The question here is at which biaxial strain in the (001) plane the minimum direct gap of HfTiO4 (I-4m2) reaches 2.36 eV, within 0.01 eV. We answer it with LDA calculations in FLEUR. For the geometry, we relied on structures that had already been relaxed with PBE. The available settings are limited to -0.75, 0, +0.75 and +1.5 %.

Our first try is at 0 %, which gives 2.40 eV.

Since the value is too high and one run shows no direction, we add a run at -0.75 %. It comes out at 2.44 eV.

A linear estimate from the last two runs points to about +0.75 %. The nearest setting we can use is +0.75 %, and it gives 2.36 eV.

That is within the tolerance, so the search ends here.